The task was to set the thickness of a film with (100) faces so that GeO2 (rutile) had a band gap of 2.34 eV, within 0.02 eV. Calculations with LDA in SIESTA answered it. Runs were possible only at 4.5, 6.7, 9 and 11.2 Å.

At 9 Å, the first run gave 2.00 eV. The value lay below the target. One run could not tell us which way to move. At 11.2 Å, we got 1.84 eV. The step led away from the target. On the other side, at 6.7 Å, we got 2.09 eV. That moved toward the target, but too little. We went further, to 4.5 Å. It gave 2.34 eV. The result was close enough to the target of 2.34 eV. The search ended after four runs.